## Adjusting pressure to reach a target lattice parameter a for Si5Ge (P3m1)

The task is to find the pressure at which Si5Ge (P3m1) has a lattice parameter a of 3.8267 Å, to within 0.0030 Å. I use Tersoff in LAMMPS 22 Jul 2025 for the runs. The workflow only runs at a fixed set of settings, so I can choose among 0, 1, 2, 3 and 4 GPa and no other values.

Starting at 2 GPa, I get 3.8409 Å. The value so far is too high. Since pressure usually shortens the lattice parameters, I moved to 4 GPa, which gave 3.8170 Å. A straight line through the last two runs reaches the target at about 3.2 GPa. The nearest available setting is 3 GPa, which gives 3.8287 Å. The search is complete after three runs, as the result falls within the tolerance.